Target minimum direct gap for MgAl4CdO8 (F-43m) and the biaxial strain in the (001) plane that gets there

Runs with PBE in CP2K 2026.2 are used to pin down the biaxial strain in the (001) plane at which the minimum direct gap of MgAl4CdO8 (F-43m) equals 3.30 eV, to within 0.02 eV. Runs can only be done at -3, -1.5, 0, +1.5 and +3 %. Nothing in between is available.

We begin at +3 %, which gives 3.23 eV. Value too low on the first run, at the limit of the range. With only one side left to try, 0 % is the obvious next step. It returns 3.48 eV. A straight line through the last two runs reaches the target at about +2.2 %. The nearest setting available is +1.5 %, which gives 3.35 eV. Closing this one unmatched. +1.5 % is the closest result (3.35 eV), but like its neighbour it sits outside the tolerance. Since 3.30 eV lies between the results for +1.5 % and +3 %, a straight-line estimate puts it at about +2.1 %.